Candidates with a given substitution energy from antimony-doped crystals that contain germanium

Among 9 antimony-doped crystals that contain germanium, one with a substitution energy within 0.07 eV of 0.34 eV is sought. Calculations with SevenNet-l3i5 in SevenNet 0.13.0 are run for one candidate at a time.

Listed below is the distance to the site's neighbours of the candidates, as found in earlier calculations.

```
candidate	crystal structure	defect	mean distance to neighbours (Å)
SiGeSn2O8	Cmmm	Sb-doped, cell of 48 atoms	2.02
SiGe	P3m1	Sb-doped, cell of 24 atoms	2.58
Si7Ge	R3	Sb-doped, cell of 32 atoms	2.64
ZnGeCS	I2_12_12_1	Sb-doped, cell of 32 atoms	2.56
ZrSi2Ge2SnN8	Pm	Sb-doped, cell of 42 atoms	2.02
Mg2GeSnO6	R3	Sb-doped, cell of 40 atoms	2.05
Si3Ge3N8	P-6	Sb-doped, cell of 28 atoms	2.01
Si7Ge3	Imm2	Sb-doped, cell of 30 atoms	2.59
Ge2SiN4	I-42d	Sb-doped, cell of 28 atoms	2.07
```

Among antimony-doped crystals that contain germanium, a larger distance to the site's neighbours has mostly gone with a lower substitution energy in earlier results, and the search uses this as a guide.

The search begins with Sb-doped SiGe, which gives 0.72 eV. Too high. The search turns to Sb-doped Si7Ge, whose distance to the site's neighbours of 2.64 Å is larger, and finds 0.31 eV. With this result, the search has found its crystal.